Calculations with LDA, performed in VASP, are used to determine the share of In replaced by Ga at which the mean nearest-neighbour distance of AlIn5Sb6 (Pm) equals 2.625 Å to within 0.005 Å. Calculations are available only at the following settings: 0, 40, 60, 80 and 100 %.

The initial setting is 60 %. This gives 2.660 Å. This is above the target, and a single run does not show in which direction to move. A second run is therefore made at 80 %, giving 2.635 Å.

The direction of the last step was correct, but its size was insufficient. At 100 %, further along, the result is 2.622 Å. This is within the tolerance around the target, and no further runs are needed. The search required three runs in total. An interpolation between runs places the exact value of 2.625 Å at approximately 95.4 %.